# Control of the minimum direct gap of AlB3PN3 (Imm2) through the pressure

I searched for the pressure at which the calculated minimum direct gap of AlB3PN3 (Imm2) equals 2.048 eV within 0.009 eV. All runs used rev-vdW-DF2 in Quantum ESPRESSO. Only a fixed set of settings could be run, namely 0, 1.5, 3, 4.5 and 6 GPa.

My first calculation was made at 0 GPa and gave 2.158 eV.

At the extreme setting used first, the result came out too high. This left settings on one side only, and the following run, at 3 GPa, gave 2.048 eV. Since this value lies within the tolerance, no further runs were needed, and the search took two runs in total.